Among crystals that contain chlorine, one crystal with the wanted minimum optical phonon frequency

Calculations with PBEsol+D3 in SIESTA 5.4.2 are made for one candidate after another, to find which of 11 crystals that contain chlorine has a minimum optical phonon frequency of 97 cm⁻¹ within 2 cm⁻¹.

The table below lists the volume per atom for each candidate, taken from earlier calculations.

| candidate | volume per atom (Å³) |
|---|---|
| AgBiPCl (R3m) | 22.42 |
| NaClO3 (P2_1/m) | 13.15 |
| Ca2AsCl (R-3m) | 24.99 |
| BaClF (P4/nmm) | 22.31 |
| Ca2ZnCl2O2 (I4/mmm) | 15.60 |
| MgCdCl4 (P2/m) | 22.69 |
| MgZnCl4 (C2/m) | 20.68 |
| LaTeCl (P4/nmm) | 27.33 |
| MgZnCl4 (P2/m) | 20.78 |
| Rb4HCl3 (P4/mmm) | 33.69 |
| Rb3BrCl2 (P-3m1) | 36.83 |

Within crystals that contain chlorine, earlier data show that crystals with a larger volume per atom mostly have a lower minimum optical phonon frequency. This is used to direct the search. The search begins with MgZnCl4 (P2/m). Its minimum optical phonon frequency is calculated as 93 cm⁻¹. This is too low, so a crystal with a smaller volume per atom is taken next: MgZnCl4 (C2/m), whose volume per atom is 20.68 Å³. It gives 98 cm⁻¹. This lies within the tolerance of the target, and the crystal is the one looked for. The search ends after two runs.